### Thickness of a film with (001) faces required for a specified net spin moment per atom in Co (fcc)

At which thickness of a film with (001) faces does the net spin moment per atom of Co (fcc) come to 1.716 μB, within 0.005 μB? Calculations with PBE in FLEUR answer this. Only the settings 5.3, 8.8, 12.3 and 15.8 Å can be run.

The first run, at 5.3 Å, gives 1.804 μB. Result of the first run, made at an extreme setting: too high. This leaves settings on one side only. 8.8 Å is run next and gives 1.730 μB.

Continuing in the same direction, the run at 12.3 Å gives 1.718 μB. The target of 1.716 μB is met within tolerance, and the search stops here.

For reference, the runs described above are tabulated here in chronological order.

| thickness (Å) | net moment per atom (μB) |
|---|---|
| 5.3 | 1.804 |
| 8.8 | 1.730 |
| 12.3 | 1.718 |